The task is to find, among 12 crystals that contain lithium, one whose mean nearest-neighbour distance equals 2.303 Å within 0.030 Å. Each candidate is calculated in turn with CP2K at the optB88-vdW level.

For each candidate, the mean atomic mass is available in advance, as shown below.

| candidate | mean atomic mass (u) |
|---|---|
| LiBr (rock salt) | 43.42 |
| LiAlTe2 (I-42d) | 72.28 |
| LiGaS2 (I-42d) | 35.20 |
| LiIn2BiSeS (Imm2) | 92.77 |
| LiIO3 (P6_3) | 36.37 |
| LiRh2As (Heusler) | 71.92 |
| LiInSe2 (P-4m2) | 69.93 |
| LiIn (Fd-3m) | 60.88 |
| Li2O (antifluorite) | 9.96 |
| LiPdSi2 (Cmcm) | 42.38 |
| KLiSn4Cl10 (I422) | 54.71 |
| Li2GeS3 (Cc) | 30.45 |

Among crystals that contain lithium, those with a higher mean atomic mass have mostly been found to have a larger mean nearest-neighbour distance as well. The choice is guided accordingly.

The first candidate is LiPdSi2, and its mean nearest-neighbour distance comes out as 2.525 Å.

Since the result is too high, a lower mean atomic mass is required. The candidate LiGaS2 (35.20 u) gives 2.342 Å.

Too high a value calls for a lower mean atomic mass, and Li2GeS3, with 30.45 u, is calculated next, yielding 2.284 Å.

This crystal is accordingly taken as the one that was looked for, and no further crystals are examined.